Here we search for one setting. What pressure brings the minimum optical phonon frequency of LaB6 (Pm-3m) to 205.2 cm⁻¹? We accept any result within 0.9 cm⁻¹. The runs use GPAW with r2SCAN. Runs are possible at 0, 2, 4, 6 and 8 GPa, and at no other setting.

We begin with a run at 0 GPa. It returns 191.9 cm⁻¹.

The first run sat at the edge of the available settings. Its result was too low, so every remaining candidate lies on one side. We try 4 GPa and get 200.9 cm⁻¹.

From a straight line through the last two results, we expect the target near 5.9 GPa. The nearest setting on offer is 6 GPa. There we get 205.2 cm⁻¹.

This is close enough to the target of 205.2 cm⁻¹. We stop here.